This search fixes the strain along [11-20] under uniaxial stress for which SiSn (P-3m1) reaches a density of 4.461 g/cm³, give or take 0.005 g/cm³. Calculations: r2SCAN, VASP 6.6.1. We can run the calculations only at -2, -1, 0, +1 and +2 %.

The run at 0 % gives 4.490 g/cm³. The value so far is too high. Since stretching a crystal usually lowers its density, the next run moves to +1 %, which gives 4.464 g/cm³. This is within the tolerance, so the search stops here.